At what biaxial strain in the (001) plane does the mean nearest-neighbour distance of AlInAs2 (P-4m2) reach 2.560 Å, within 0.002 Å? Calculations with PBE in CP2K 2026.2 answer this. The choice of setting is limited to -1.2, 0, +1.2 and +2.4 %.

A first calculation at 0 % gives 2.548 Å. The value so far is too low. Since stretching a crystal usually moves its atoms apart, the next setting is +2.4 %. It gives 2.570 Å. Assuming a straight line through the last two runs, the target falls at about +1.3 %. The nearest setting, +1.2 %, gives 2.559 Å. This is within the tolerance. The search ends.